Locating the pressure that yields a desired mean nearest-neighbour distance for Si2Ge3Sn (P3m1)

We determine the pressure at which Si2Ge3Sn (P3m1) attains a mean nearest-neighbour distance of 2.4438 Å to within 0.0010 Å, using GFN1-xTB in tblite 0.8.0. The accessible settings are restricted to 0, 1, 2 and 3 GPa.

We start at 0 GPa and obtain 2.4716 Å.

The value obtained so far is too high. It is known that pressure usually brings the atoms closer together, so the search moves to 2 GPa and obtains 2.4528 Å.

The last two results, joined by a straight line, meet the target at roughly 3.0 GPa. At 3 GPa, the nearest setting, the calculation yields 2.4443 Å.

The result is close enough to the target of 2.4438 Å, so no further runs are needed.

The table below summarizes every run in chronological order.

```
pressure (GPa)  mean nearest-neighbour distance (Å)
0                                            2.4716
2                                            2.4528
3                                            2.4443
```